# Finding the biaxial strain in the (001) plane that gives Si2GeO6 (C2) the wanted density

This page tracks a search: what biaxial strain in the (001) plane brings the density of Si2GeO6 (C2) to 3.04 g/cm³, to within 0.01 g/cm³? The calculations use SevenNet-l3i5 in SevenNet. We pick the answer from 0, +0.8, +1.6 and +2.4 %, because those are the only settings we can run.

Starting at +1.6 %, we obtain 2.96 g/cm³.

The current value is too low. Physics tells us that stretching a crystal usually lowers its density. On that basis we pick 0 % next and get 3.04 g/cm³. This meets the target of 3.04 g/cm³ within the tolerance, which ends the search after two runs.